Using VASP at the LDA level, we searched for the shear strain between [0001] and [11-20] giving MoC (WC type) a mean nearest-neighbour distance of 2.1540 Å, within 0.0020 Å. We can carry out calculations at 0, +1.8, +3.6 and +5.4 %, and at no other settings.

We started at +3.6 %, which gives 2.1390 Å.

Too low, but a single run gives no direction, so we added a run at +1.8 %. It gives 2.1550 Å. That is within the tolerance of the target, so the search stops here.